I look among 11 crystals of two elements for one with a Debye temperature of 825.11 K, to within 30.00 K. Each candidate is calculated in turn with PW91 in VASP.

The mean nearest-neighbour distance of every candidate is known from earlier calculations. I list them here.

| candidate | mean nearest-neighbour distance (Å) |
|---|---|
| AlCo (CsCl type) | 2.4689 |
| HfN (rock salt) | 2.2691 |
| ScSe (NiAs type) | 2.7542 |
| VN (rock salt) | 2.0631 |
| SiGe5 (P-3m1) | 2.4645 |
| BAs (zinc blende) | 2.0866 |
| GeS (rock salt) | 2.7205 |
| GaAs (wurtzite) | 2.4843 |
| SiC (NiAs type) | 2.0416 |
| FePt3 (Cu3Au type) | 2.7699 |
| AlN (NiAs type) | 2.0503 |

For crystals of two elements, earlier results suggest that the Debye temperature is mostly lower where the mean nearest-neighbour distance is larger. I pick candidates on that basis.

I start with AlN: 1071.78 K. The result is too high. Next is HfN, with a mean nearest-neighbour distance of 2.2691 Å, which is larger. It gives 491.12 K. The linear estimate from the last two results is a mean nearest-neighbour distance of roughly 2.1432 Å. The closest remaining candidate is BAs, at 2.0866 Å. Result: 671.22 K. That is below the target. I move to a smaller mean nearest-neighbour distance and take VN (2.0631 Å), which gives 826.12 K. This crystal meets the target of 825.11 K, and the search is over.